### Steering the density of HfTi3O8 (Immm) with the share of Ti replaced by Sn

At what share of Ti replaced by Sn does the density of HfTi3O8 (Immm) reach 6.02 g/cm³, within 0.10 g/cm³? Calculations with r2SCAN in GPAW answer the question. Runs were possible at a fixed set of values, namely 0, 33.3, 66.7 and 100 %.

The first run, at 66.7 %, gives 6.95 g/cm³. The value is too high. One run cannot tell us the direction, so we try 33.3 % next. The result is 6.32 g/cm³. The value moved toward the target but did not reach it. The next run, at 0 %, goes further. It gives 5.67 g/cm³. The search ends without a match. Settings 0 % and 33.3 % are neighbours, and the target of 6.02 g/cm³ lies between their results. Neither result is within the tolerance, though. The closer of the two is 33.3 %, at 6.32 g/cm³. A straight line between them would reach the target at about 18 %.